The aim is the strain along [010] under uniaxial stress at which HfTiN (Pmn2_1) has a uniaxial stress of 2.6 GPa, within 0.2 GPa. Runs with PBE in VASP are used to find it. The available settings are limited to -1.6, -0.8, +0.8 and +1.6 %.

The run at +0.8 % comes first and gives 1.3 GPa. So far the value was too low. The next setting, +1.6 %, lies on the side indicated by the fact that more stretching needs more tensile stress. Its result was 2.5 GPa. The value is close enough to the target, so no further run is needed. The search took two runs.